### Locating the biaxial strain in the (0001) plane at which VNiF (R3m) attains a given Fermi velocity

Using TPSS in VASP 6.6.1, we determined the biaxial strain in the (0001) plane required for the Fermi velocity of VNiF (R3m) to equal 2.804 ×10⁵ m/s within 0.010 ×10⁵ m/s. All calculations were carried out on structures relaxed beforehand with PBE. Runs are available at -2.25, -1.5, -0.75 and 0 % and at no other settings.

An initial calculation at 0 % returned 2.727 ×10⁵ m/s. An extreme setting was used for the first run, and its value fell short of the target. The remaining candidates therefore all lay to one side of it. Moving to −1.5 % gave 2.873 ×10⁵ m/s. The last two results, joined by a straight line, point to about −0.79 %. A calculation at the nearest available setting, −0.75 %, gave 2.803 ×10⁵ m/s. The result is within the tolerance, and no further runs were needed. In total the search took three runs.